**Matching a wanted maximum gap near the Fermi level within arsenic-doped crystals**

Which of 13 arsenic-doped crystals has a maximum gap near the Fermi level of 1.44 eV, within 0.05 eV? The maximum gap near the Fermi level is calculated for one candidate at a time with LDA in CP2K 2026.2. Earlier calculations give the change in volume per atom of each candidate:

```
candidate,crystal structure,defect,change in volume (%)
AlGa4P5,R3m,"As-doped, cell of 30 atoms",0.7
Cd3Te2Se,P3m1,"As-doped, cell of 36 atoms",-0.4
Zn2TeSe,R3m,"As-doped, cell of 28 atoms",-0.5
ZnS,zinc blende,"As-doped, cell of 32 atoms",0.9
Mo2Te3Se,P3m1,"As-doped, cell of 24 atoms",-2.5
Si3Ge2,Cm,"As-doped, cell of 30 atoms",0.2
Mo2Se3S,P3m1,"As-doped, cell of 24 atoms",-0.3
Si7Ge3,Cm,"As-doped, cell of 30 atoms",0.1
Si2GeSn,P-4m2,"As-doped, cell of 32 atoms",-1.3
Si2GeC,I-42d,"As-doped, cell of 32 atoms",-0.3
SiGe3,R3m,"As-doped, cell of 28 atoms",0.7
Sc2Ge2Te5,P-3m1,"As-doped, cell of 36 atoms",-1.9
Mo4Te5S3,Pm,"As-doped, cell of 24 atoms",-0.5
```

Previous work on arsenic-doped crystals shows that their changes in volume per atom and maximum gaps near the Fermi level mostly increase together, which guides the selection.

The first candidate is As-doped Mo2Te3Se, with a maximum gap near the Fermi level of 0.32 eV.

The result is below the target. We turn to As-doped Si2GeC, whose change in volume per atom is larger at -0.3 %, and obtain 0.24 eV.

Against the rule of thumb, As-doped Si2GeC lies further from the target. Other factors than the change in volume per atom play a part, and we go on. To raise the result, we choose As-doped ZnS, whose change in volume per atom of 0.9 % is larger. The calculation gives 1.74 eV.

Too high. The next candidate should have a smaller change in volume per atom, so we take As-doped Si3Ge2 (0.2 %). Its result is 0.44 eV.

Too low. The next candidate should have a larger change in volume per atom, so we take As-doped AlGa4P5 (0.7 %). Its result is 1.45 eV.

The search stops here, since this crystal meets the requirement. It took five runs.